You wanted to know what biaxial strain in the (001) plane brings the density of Sr2HfTiO6 (P4mm) to 6.173 g/cm³, give or take 0.020 g/cm³. I ran MACE-MPA-0+D3(BJ) calculations in MACE 0.3.16 to find out. We can run at 0, +1.5, +3 and +4.5 %, but not at anything in between or beyond those.

I started at 0 %, which gave 6.309 g/cm³. Because stretching a crystal usually lowers its density, a value that is too high tells you which side of the range to search. I therefore went to +3 % and got 6.055 g/cm³.

Drawing a straight line through the last two results gives about +1.6 % for the target. The closest setting I could use was +1.5 %, and there the result was 6.185 g/cm³. That falls within the tolerance, so no further runs were needed.